Target: a mean nearest-neighbour distance of 2.4466 Å for Ga3In2As3P2 (Cm), within 0.0010 Å. The biaxial strain in the (010) plane is varied. Runs use PBEsol in VASP. Runs are available only at 0, +0.5, +1 and +1.5 %.

First run: 0 %, giving 2.4329 Å. The value is too low, and stretching a crystal usually moves its atoms apart. So +0.5 % comes next. It gives 2.4400 Å. By a straight line through the last two results, the target lies near +0.96 %. So the next run is at +1 %. It gives 2.4473 Å. This meets the target of 2.4466 Å. No further runs.